A value of the biaxial strain in the (001) plane is looked for at which the minimum direct gap of Si2GeSn (P-4m2) lies within 0.010 eV of 0.739 eV. The calculations are done in GPAW 26.7.0 with MS2. The choice of settings is limited, since a run can be set up only at -2, -1, 0, +1 and +2 %.

First, the calculation is run at +1 %, giving 0.679 eV.

So far the value is too low. One run is not enough to show which way to go, so the calculation is repeated at −1 %, giving 0.743 eV. The difference from the target, 0.739 eV, is now within the tolerance, so the search can be ended.